## The band gap across crystals of space group Cmmm and the search for a match

Our target is a band gap of 0.332 eV, within 0.060 eV, among 13 crystals of space group Cmmm. Candidates are calculated one at a time with PBE in ABINIT. We start from the mean nearest-neighbour distance values of the candidates, which earlier calculations have already provided.

| candidate | mean nearest-neighbour distance (Å) |
|---|---|
| ZrGeO4 | 1.958 |
| AgMo3 | 2.715 |
| BiSbO4 | 2.074 |
| InCd | 3.230 |
| Sc3AlN4 | 2.184 |
| TaW5 | 2.750 |
| WMo | 2.743 |
| HfSnO4 | 2.095 |
| ZrTiSi2 | 2.649 |
| TaAsO4 | 2.015 |
| ZrSiO4 | 1.866 |
| AlIn3N4 | 2.210 |
| ReW | 2.717 |

In earlier results for crystals of space group Cmmm, candidates with a larger mean nearest-neighbour distance mostly had a smaller band gap, so we let the mean nearest-neighbour distance steer the search. The search starts with ZrSiO4, which gives 1.401 eV. This is too high, so we turn to a crystal with a larger mean nearest-neighbour distance: AgMo3, whose mean nearest-neighbour distance is 2.715 Å. It gives 0.000 eV. A linear estimate from the two latest results points to a mean nearest-neighbour distance around 2.514 Å, and ZrTiSi2 (2.649 Å) is the nearest candidate still left. It gives 0.000 eV. The value lies below the target, so we move to Sc3AlN4, whose smaller mean nearest-neighbour distance of 2.184 Å should help. It gives 0.320 eV. This is close enough to 0.332 eV to satisfy the tolerance, and we take this crystal as the result.